Among 9 crystals of space group Amm2, we want one whose formation energy is -0.42 eV/atom, within 0.09 eV/atom. The formation energy comes from PBE calculations in Quantum ESPRESSO, one crystal at a time.

We already know the mean nearest-neighbour distance of every candidate from earlier calculations:

\begin{tabular}{lr}
\hline
candidate & mean nearest-neighbour distance (Å) \\
\hline
TiTaSi4 & 2.5188 \\
MgZn2CdO4 & 2.0120 \\
CsLiTa2O6 & 2.0170 \\
Hf2Co3Si3Ge & 2.4279 \\
NbW2Mo3 & 2.7374 \\
NaLiTa2O6 & 1.9871 \\
BaCaZr2O6 & 2.1599 \\
K4BiAsO5 & 2.2384 \\
Nb5MoN6 & 2.1953 \\
\hline
\end{tabular}

Among crystals of space group Amm2, the formation energy is mostly higher where the mean nearest-neighbour distance is larger. This is known from earlier results. We choose candidates with it in mind.

The first candidate is CsLiTa2O6. The calculation gives -2.51 eV/atom. The result is too low, so we go to a larger mean nearest-neighbour distance. The next candidate is TiTaSi4 (mean nearest-neighbour distance 2.5188 Å). We get -0.42 eV/atom. TiTaSi4 gives -0.42 eV/atom. This meets the target of -0.42 eV/atom. It took two runs.